**Finding the biaxial strain in the (0001) plane at which Ti2AlN (P6_3/mmc) has the density we want**

The goal is a density of 4.529 g/cm³ for Ti2AlN (P6_3/mmc), within 0.010 g/cm³. We look for the biaxial strain in the (0001) plane that gives it. The runs use PBEsol in ABINIT. There are runs at -3, -2, -1 and 0 %. Those are the only settings we can use.

The search begins at 0 %, which gives 4.409 g/cm³. Right now we are too low. From physics, stretching a crystal usually lowers its density. So the next run should use -1 %. That run gives 4.471 g/cm³. A linear estimate from the last two points puts the target near -1.9 %. We run at -2 %, the closest available setting. That gives 4.535 g/cm³. That is close enough to the target. The search took three runs.

This table puts every run from the text in one place. It keeps the order in which they ran.

| strain (%) | density (g/cm³) |
|---|---|
| 0 | 4.409 |
| -1 | 4.471 |
| -2 | 4.535 |